## PtRu (WC type): determination of the pressure required for a specified lattice parameter c

This memo sets out a search for the pressure giving PtRu (WC type) a lattice parameter c of 4.362 Å within 0.002 Å, using r2SCAN calculations in VASP 6.6.1. Only the settings 0, 2, 4, 6 and 8 GPa are available for calculation.

The first run, at 0 GPa, gives 4.391 Å. It is known that pressure usually shortens the lattice parameters. As the present value is too high, the next run uses 2 GPa, which returns 4.382 Å. A straight line through the last two runs reaches the target at about 6.4 GPa. The nearest available setting is 6 GPa, which gives 4.367 Å. A straight line through the last two runs suggests 7.3 GPa. The nearest setting that can be used is 8 GPa, giving 4.359 Å. The bracketing settings 6 GPa and 8 GPa are neighbours, and neither brings the result within tolerance of the target, which is 4.362 Å. Of the two, 8 GPa is closer, at 4.359 Å. A linear fit between them meets the target at approximately 7.2 GPa.